A band gap of 3.90 eV, to within 0.10 eV, is sought among 10 crystals that contain hafnium. Each candidate in turn is calculated with PBE in CP2K 2026.2. Each structure had first been relaxed with PBE+D3(BJ). Known values of mean atomic mass for the candidates are as follows.

```
candidate   structure  mean atomic mass (u)
HfSn2S6          C2/m                    68
HfSnSe4         P-3m1                   102
HfCl4            P2/c                    64
Hf2TeSe2S        P3m1                   112
HfReSe2S2        P3m1                    98
ZrHfCl8            P2                    55
Hf3Ti2Te10      P-3m1                   127
HfSeS            P3m1                    97
HfTiTe2Se2       P2/m                   107
Hf2TaSeS5        P3m1                    86
```

The choice is guided by earlier results for crystals that contain hafnium: within that group, those with a higher mean atomic mass mostly show a smaller band gap.

The first candidate is Hf3Ti2Te10, with a band gap of 0.00 eV.

Too low, so the search moves to a lower mean atomic mass. HfCl4, at 64 u, yields 3.95 eV.

Being within the tolerance, this crystal satisfies the search, and no further candidates are examined.